**Which of the crystals of space group Imm2 that contain nitrogen has the wanted shear modulus?**

We search 15 crystals of space group Imm2 that contain nitrogen for a shear modulus of 91 GPa, within 4 GPa, using SevenNet-0 calculations in SevenNet 0.13.0, one candidate after another.

Earlier calculations give the formation energy of each candidate, listed in the table below.

| candidate | formation energy (eV/atom) |
|---|---|
| TaNb5N6 | −0.997 |
| W2MoN3 | −0.287 |
| In3AsPN | 0.024 |
| Hf2Ti2NbC2N3 | −1.390 |
| Al3PN2 | −0.940 |
| ZrHf2CN2 | −1.544 |
| ZrTiCrN3 | −1.258 |
| HfTiRuN3 | −1.072 |
| HfTaCrN3 | −1.060 |
| As3N5 | 0.620 |
| TaNb3N4 | −1.034 |
| YSc2In2N5 | −1.027 |
| AlGa3InN5 | −0.552 |
| Ti4TaCN4 | −1.510 |
| HfTi2CN2 | −1.540 |

Earlier results for crystals of space group Imm2 that contain nitrogen show that those with a higher formation energy mostly have a lower shear modulus, and this guides the choice.

1. As a first candidate, As3N5 gives 54 GPa.
2. With the value below the target, In3AsPN is chosen for its lower formation energy of 0.024 eV/atom. It yields 18 GPa.
3. Moving to In3AsPN took the value away from the target. Since formation energy does not tell the whole story, the search continues. With the value below the target, HfTiRuN3 is chosen for its lower formation energy of −1.072 eV/atom. It yields 54 GPa.
4. Since the result is too low, we pick a crystal with a lower formation energy, namely ZrHf2CN2 (−1.544 eV/atom), and get 114 GPa.
5. Next, a linear estimate from the last two results gives a formation energy of about −1.363 eV/atom, so Hf2Ti2NbC2N3 (−1.390 eV/atom) is calculated. It gives 130 GPa.
6. The result for Hf2Ti2NbC2N3 moved away from the target, against the rule of thumb, so formation energy is not all that counts. The search goes on. Since the result is too high, we pick a crystal with a higher formation energy, namely ZrTiCrN3 (−1.258 eV/atom), and get 94 GPa.

The search among the candidates therefore ends with this crystal, whose result lies within the tolerance.